This search finds the share of S replaced by Se that brings the volume per atom of Mg2GaAgS4 (Pmn2_1) to 24.0 Å³, with a tolerance of 0.2 Å³. All runs were done with PET-MAD-S 1.6 in UPET 0.3.1. For this question, the choice is limited to 0, 37.5, 50, 87.5 and 100 %, since those are the only settings at which runs are possible.

Run 1 is at 100 % and yields 25.7 Å³. Starting from an extreme setting, the first result was too high. Settings on that side are exhausted by definition, so we move inward to 50 %. The result there is 23.9 Å³. That result is close enough to the target, and the search ends. An interpolation between the runs places an exact 24.0 Å³ at about 52.8 %.